Which of 15 crystals of three elements has an effective hole mass of 0.905 mₑ, within 0.100 mₑ? We calculate the effective hole mass one candidate at a time with PBEsol in GPAW 26.7.0. The table below gives the band gap of each candidate, taken from earlier calculations.

```
candidate	band gap (eV)
LaScO3 (P-3m1)	2.9
Cd4SeS3 (P-43m)	0.8
CaCu2S2 (P-3m1)	1.1
NaBiSe2 (R3m)	1.2
Na3AsS4 (P-42_1c)	1.4
Na3AsSe3 (R3c)	1.7
BaLiAs (P-6m2)	0.5
Na2Si2Se5 (Cmcm)	2.4
Sr2ZrO4 (I4/mmm)	3.2
Mg3Te2Se (P-6m2)	0.5
TeH2O3 (P1)	3.4
ScNbO4 (I-4m2)	1.8
Ta2MoO8 (Cmm2)	1.2
Sc2AlN3 (C2/c)	0.4
SnSiO4 (P6_3)	3.1
```

Among crystals of three elements, a larger band gap has mostly gone with a larger effective hole mass in earlier results, which helped direct the search.

1. For the first candidate, LaScO3, the calculation gives 3.476 mₑ.
2. This is too high, so a crystal with a smaller band gap comes next: Sc2AlN3, whose band gap is 0.4 eV. It gives 0.408 mₑ.
3. The straight line through the last two points reaches the target at a band gap near 0.8 eV, and Cd4SeS3, whose band gap of 0.8 eV is closest among those left, yields 0.231 mₑ.
4. With Cd4SeS3, the result moves away from the target despite the rule of thumb, so the band gap is not the only factor. The search goes on. With the result too low, the search moves to Na3AsS4, whose band gap of 1.4 eV is larger, and obtains 0.943 mₑ.

The search thus ends with this crystal as the one that was sought.